At what pressure does the Poisson's ratio of ZrC (rock salt) come to 0.2109, within 0.0005? Calculations with PBEsol in VASP 6.6.1 answer this. Values exist only at 0, 1.5, 3 and 6 GPa, with no intermediate settings.

Initially, at 0 GPa, the value is 0.2081. The next run uses 3 GPa and gives 0.2131. It lies on the only remaining side, because the first run, at an extreme setting, was too low. By a straight line through the two latest runs, the target lies at about 1.7 GPa, so 1.5 GPa is next, giving 0.2106. This meets the target of 0.2109: at 1.5 GPa the value is 0.2106, after three runs.